We searched 12 films that contain arsenic for an electron affinity of 5.01 eV (tolerance 0.05 eV), calculating one candidate after another with revPBE in GPAW 26.7.0. Before the calculations, the structures were relaxed using PBEsol. Earlier calculations give the band gap of each candidate:

| candidate | crystal structure | film | band gap (eV) |
|---|---|---|---|
| Al3As2P(010) | Cc | 6.0 Å | 0.2 |
| Ga2AsP(11-20) | P3m1 | 5.9 Å | 1.0 |
| InBAsP(11-20) | P3m1 | 3.7 Å | 1.1 |
| Al6SbAs5(10-10) | P31m | 18.3 Å | 1.3 |
| GaIn2AsP2(100) | Imm2 | 8.2 Å | 1.2 |
| Cd2As3I(001) | C2/c | 7.8 Å | 0.4 |
| CdGeAs2(110) | – | 8 Å, As at the surface | 0.6 |
| Al3SbAsP(010) | Cm | 8.2 Å | 1.1 |
| In3Sb2As(11-20) | P3m1 | 9.0 Å | 0.9 |
| Ga2SbAs(11-20) | R3m | 10.4 Å | 0.6 |
| Al3Ga2AsP4(010) | Cm | 7.8 Å | 1.3 |
| AlGa3As2P2(010) | Cm | 5.9 Å | 0.3 |

For films that contain arsenic, earlier results show that a larger band gap mostly goes with a smaller electron affinity. The choice of candidate follows this. First up is AlGa3As2P2(010): its electron affinity comes out at 4.85 eV. That is too low, so next is a crystal with a smaller band gap: Al3As2P(010), at 0.2 eV. It gives 5.03 eV. So this is the one, and the search is complete after two runs.